Here is a search problem. For ZrHf2Al (Pmm2), at which biaxial strain in the (010) plane does the volume per atom come to 20.644 Å³ within 0.040 Å³? The runs use PBEsol in Quantum ESPRESSO 7.5. The available settings are limited to -1.6, -0.8, 0, +0.8 and +1.6 %.

Run one is at 0 % and yields 20.318 Å³. So far the result is too low. Here it helps that stretching a crystal usually gives it more volume. Following that, we move to +0.8 %, which gives 20.496 Å³. A straight line through the last two runs reaches the target at about +1.47 %. The nearest available setting is +1.6 %, and it gives 20.671 Å³. That is close enough to the target of 20.644 Å³, and we can stop.